Selecting from crystals that contain tungsten by maximum zone-centre phonon frequency without LO shift

Which of 9 crystals that contain tungsten has a maximum zone-centre phonon frequency without LO shift of 429 cm⁻¹, within 20 cm⁻¹? The maximum zone-centre phonon frequency without LO shift is calculated with PET-MAD-S 1.6 in UPET, one candidate at a time. The table below gives the volume per atom of every candidate, taken from earlier calculations.

| candidate | volume per atom (Å³) |
|---|---|
| RuWC (R3m) | 11.6 |
| WSiGe4O8 (P2/m) | 13.2 |
| TiIr2W (P4/mmm) | 15.0 |
| W2Mo (I4/mmm) | 15.9 |
| WSiGe (I4mm) | 14.2 |
| Na2TiWO6 (P4/mmm) | 11.5 |
| Pt2WMo (Pm) | 15.3 |
| ZrHfW2Mo2 (Imm2) | 18.2 |
| NaInW2O8 (I-4) | 12.0 |

Among crystals that contain tungsten, a larger volume per atom mostly goes with a lower maximum zone-centre phonon frequency without LO shift, according to earlier results. The search uses this as a guide. The search starts with TiIr2W, which gives 270 cm⁻¹. The result is below the target. A crystal with a smaller volume per atom is next, WSiGe at 14.2 Å³, and it gives 361 cm⁻¹. By a linear estimate from the last two results, the target lies near a volume per atom of 13.6 Å³. The closest candidate left is WSiGe4O8 (13.2 Å³). It gives 759 cm⁻¹. No match was found. Judging by the results so far and the rule behind the search, the volume per atom of the wanted crystal should lie between 13.2 Å³ and 14.2 Å³. No candidate left to try has a volume per atom in that interval. The closest was WSiGe, at 361 cm⁻¹.